Which biaxial strain in the (0001) plane gives GaAs (wurtzite) a minimum optical phonon frequency of 93.81 cm⁻¹, within 0.40 cm⁻¹? Runs with Tersoff in LAMMPS are carried out until this is settled. The setup permits calculations at -1.5, -0.75, 0, +0.75 and +1.5 %, and no other values can be chosen.

Starting at 0 %, the value comes out as 95.74 cm⁻¹. This is too high. Since a single run does not show in which direction to proceed, a second run is made at +1.5 %. It gives 99.50 cm⁻¹. A linear estimate from the last two runs places the target near -0.77 %. We therefore run at -0.75 %, the closest setting available, and obtain 93.54 cm⁻¹. This result lies within the tolerance of the target, and the search ends here.